**Finding the biaxial strain in the (010) plane that gives Y2O3 (P2_1/m) the wanted mean nearest-neighbour distance**

We want the biaxial strain in the (010) plane at which Y2O3 (P2_1/m) has a mean nearest-neighbour distance of 2.2643 Å, within 0.0009 Å. The calculations for this are done with r2SCAN in VASP 6.6.1. For this question, the runs are limited to -0.75, 0, +0.75 and +1.5 %. Other settings cannot be computed here.

The calculation at +0.75 % comes first and gives 2.2595 Å. The value so far is too low. Since stretching a crystal usually moves its atoms apart, the next run uses +1.5 %, and it gives 2.2647 Å. This result is within the tolerance, and we are done after two runs.